Question: at which biaxial strain in the (0001) plane does the density of Hf3N2 (R3m) reach 13.129 g/cm³, within 0.020 g/cm³? I answer it with PBE calculations in VASP. I can only run the calculations at -0.75, 0, +0.75 and +1.5 %.

Run 1, at 0 %, gives 13.381 g/cm³. Stretching a crystal usually lowers its density. With the current value too high, that points me to +1.5 %, and the run there gives 13.126 g/cm³.

That is within the tolerance, so I stop here after two runs. By interpolation between runs, I put the exact crossing of 13.129 g/cm³ at about +1.482 %.